Goal: a refractive index at 589 nm with excitons of 2.16 (tolerance 0.02) among 12 crystals that contain oxygen. Method: G0W0+BSE in VASP, one candidate per run. The crystal structures were relaxed beforehand with r2SCAN.

Known mean atomic mass of the candidates:

```
candidate   structure  mean atomic mass (u)
HfO2         P4_2/nmc                  70.2
LaAlO3           R-3c                  42.8
Ba2ZrHfO6       Fm-3m                  64.0
HfSn3O8         I-42m                  55.2
ZrTiGe2O8        Immm                  34.4
Ba2TaAlO6       Fm-3m                  57.9
MgZnO2         P4/nmm                  30.4
MgO              R-3m                  20.2
MgV2O6           C2/m                  24.7
SrWO4          I4_1/a                  55.9
Ca3ZrHfO7        I4mm                  41.8
Mg2Al3GaO8       R-3m                  23.4
```

Earlier results for crystals that contain oxygen show that those with a higher mean atomic mass mostly have a higher refractive index at 589 nm with excitons. I use this to guide the choice. Starting candidate: Ca3ZrHfO7, result 1.97. Since the value falls short of the target, I took SrWO4, whose mean atomic mass is higher at 55.9 u. The result was 1.87. Contrary to the rule of thumb, SrWO4 lies further from the target. The mean atomic mass is evidently not all that counts, and I went on with further candidates. To bring the value up, I picked HfO2, with a higher mean atomic mass (70.2 u), and got 2.15. This crystal is the one I was looking for.